The aim is to find, among 13 crystals that contain selenium, one whose minimum direct gap comes to 5.380 eV, within 0.070 eV. I ran G0W0@PBE in VASP for one candidate at a time. The geometries were relaxed with PBE+D3(BJ) in a separate step before I ran these calculations.

The mean atomic mass of each candidate was already known. I list it below.

```
candidate	structure	mean atomic mass (u)
ZrHf2Se5S	P3m1	97
Sc2Te2Se	R3m	85
AlGaSeS	P3m1	52
ZnBeTeSe	Pmm2	70
WTeSe	R3m	130
GaIn3TeSe3	P3m1	97
SeO2	Pmc2_1	37
In4Se3S	Pm	91
Mo2Se3S	P-6m2	77
SnSeS	Cc	77
W4Se3S5	P1	94
ZrSnSe2S2	P3m1	72
PtSnSe2S2	P2/m	89
```

For crystals that contain selenium, the earlier data suggest a pattern: the mean atomic mass and the minimum direct gap mostly move in opposite directions. So when I needed a smaller minimum direct gap, I looked at candidates with a higher mean atomic mass.

The first candidate was WTeSe. Its minimum direct gap came out as 1.769 eV.

That is too low, so I moved to a crystal with a lower mean atomic mass: ZnBeTeSe, at 70 u. It gave 2.311 eV.

To bring the value up, I turned to a crystal with a lower mean atomic mass. That was SeO2, at 37 u, which gave 5.391 eV.

The value is close enough to 5.380 eV, so this crystal is the one I wanted, found after three runs.